The question is which of 11 single layers reaches an ionisation energy of 5.1 eV, to within 0.1 eV. Each candidate is calculated separately with vdW-DF, using SIESTA 5.4.2. Before these calculations, the structures had been relaxed with PBE+D3(BJ), which is a different method. Each candidate's band gap is known from earlier calculations. The values are:

```
candidate  band gap (eV)
MoSeS              1.604
BiI3               2.624
GaSe               2.172
Pd3P2S8            1.828
LaBiS2O            0.953
Bi2Se3             1.108
WMoSe2S2           1.697
BiSbTe3            0.978
MoSe2              1.558
W2Se3S             1.734
ZrHfS4             1.155
```

For single layers, earlier results give a useful rule: when the band gap is larger, the ionisation energy is mostly higher too. The choice below follows this rule.

The first calculation is for MoSe2 and gives 5.6 eV.

The value exceeds the target, so a crystal with a smaller band gap comes next. For BiSbTe3, with 0.978 eV, the result is 5.1 eV.

The value is within the tolerance. This crystal is therefore the one sought, and the search ends after two runs.